### Crystals of space group Amm2 that contain phosphorus screened by mean nearest-neighbour distance

Which of 10 crystals of space group Amm2 that contain phosphorus has a mean nearest-neighbour distance of 2.51 Å, within 0.01 Å? The mean nearest-neighbour distance is calculated with PBEsol in ABINIT, one candidate at a time. The known mean atomic masses of the candidates are listed below.

\begin{tabular}{lr}
\hline
candidate & mean atomic mass (u) \\
\hline
AlGa3AsP3 & 50.5 \\
AlGa3P4 & 45.0 \\
Ga4AsP3 & 55.8 \\
AlGa2InP4 & 50.6 \\
Al2Ga2Sb3P & 73.7 \\
Al4AsP3 & 34.5 \\
Al2GaInAs3P & 61.8 \\
Ga2In2Sb3P & 95.7 \\
Al2Ga2AsP3 & 45.2 \\
Al3GaAsP3 & 39.8 \\
\hline
\end{tabular}

In crystals of space group Amm2 that contain phosphorus, as earlier results show, the mean nearest-neighbour distance mostly rises with the mean atomic mass: a higher mean atomic mass goes with a larger mean nearest-neighbour distance. This guides the search.

The first candidate is Al2GaInAs3P. Its mean nearest-neighbour distance comes out as 2.46 Å.

The value lies below the target, so the next candidate needs a higher mean atomic mass. Al2Ga2Sb3P, with 73.7 u, gives 2.51 Å.

This crystal meets the target, which ends the search after two runs.